Which of 14 crystals that contain zinc had a band gap of 2.386 eV, within 0.100 eV? We calculated one candidate after another with RPBE in Quantum ESPRESSO. Structural relaxation had been done separately, with PBEsol. Each candidate's mean atomic mass, known beforehand, is listed here.

```
candidate,structure,mean atomic mass (u)
HfZnCu2Se4,I-4,85.9
Zn2Sn3O5,I4/mmm,56.7
NaZnAs,P4/nmm,54.4
MgZnO2,P-4m2,30.4
TiTaZnSi,Fmmm,80.6
ZnCdHgTe3,P1,126.9
ZnHg4S5,R3m,102.8
ZnHgO2,P-4m2,74.5
Mg3Zn2O5,I4/mmm,28.4
Zn4TeSe2S,Pm,72.4
NaZnHBr2,Pmmm,49.8
ZnS,zinc blende,48.7
ZnCdTeSe,Pmm2,96.1
HfTiZn2Cu4Se8,C2,77.7
```

We relied on a trend seen earlier for crystals that contain zinc, where those with a higher mean atomic mass mostly had a smaller band gap. First, ZnHgO2 was calculated and gave 0.000 eV. The value fell short of the target, so we moved to a lower mean atomic mass and took Mg3Zn2O5 (28.4 u), which gave 2.389 eV. That matched the target of 2.386 eV, so the search stopped after two runs.